### Searching crystals that contain cobalt for a crystal with a given band gap

One candidate at a time, G0W0@PBE calculations in VASP 6.6.1 give the band gap of 12 crystals that contain cobalt, until one reaches 2.09 eV within 0.05 eV. The crystal structures were relaxed beforehand with a different method, PBEsol. For all candidates, the mean atomic mass is known beforehand:

```
candidate	structure	mean atomic mass (u)
NaCoO2	R-3m	28.48
NbCoPb	half-Heusler	119.68
ZrCoBi	half-Heusler	119.71
CoNi	CsCl type	58.81
LiCoSeO	R3m	40.21
V2Co2SiGe	P-4m2	53.41
ZrCoAs	half-Heusler	75.03
KCoO2	R-3m	32.51
LiCoO2	P6_3mc	24.47
TiCoBi	half-Heusler	105.26
LiCoO2	R-3m	24.47
NaCoO2	P-3m1	28.48
```

Among crystals that contain cobalt, a higher mean atomic mass mostly goes with a smaller band gap, according to earlier results. This guides the choice of candidates.

The search starts with NaCoO2 (P-3m1), which gives 1.99 eV. Too low. The next candidate, LiCoO2 (P6_3mc), has a lower mean atomic mass of 24.47 u and gives 2.09 eV. The value meets the target 2.09 eV within the tolerance, so this crystal is the result of the search.